We asked at which thickness of a film with (0001) faces the work function of MgCd3 (P6_3/mmc) reaches 3.66 eV, to within 0.01 eV, and answered this with PBE calculations in SIESTA. Only the settings 5.1, 7.6, 10.1 and 12.6 Å are accessible in these calculations.

The search begins at 5.1 Å, with a result of 3.57 eV. Because the first run was made at an extreme setting and its value came out too low, the search can move in one direction only. With 10.1 Å, the result is 3.68 eV. The results at 5.1 Å and 10.1 Å bracket the target. A run at 7.6 Å, in between, yields 3.66 eV. That result lies within the tolerance, so the search stops after three runs.

Each run mentioned in the text appears in the table below, arranged in the order of calculation.

| thickness (Å) | work function (eV) |
|---|---|
| 5.1 | 3.57 |
| 10.1 | 3.68 |
| 7.6 | 3.66 |